At which number of layers does WS2 (P6_3/mmc) have an ionisation energy of 5.659 eV? A deviation of up to 0.030 eV is accepted. The search uses PBE+D3(BJ) calculations run in VASP 6.6.1. Runs are possible only at the following settings: 1, 2, 3 and 4 layers.

Run 1: 2 layers. Result: 5.254 eV. The result lies below the target. The direction of change is not yet known. A second run follows at 3 layers. It gives 5.123 eV. The last step went the wrong way. The next run is at 1 layer, on the other side. It gives 5.652 eV. This matches the target of 5.659 eV closely enough. The search ends.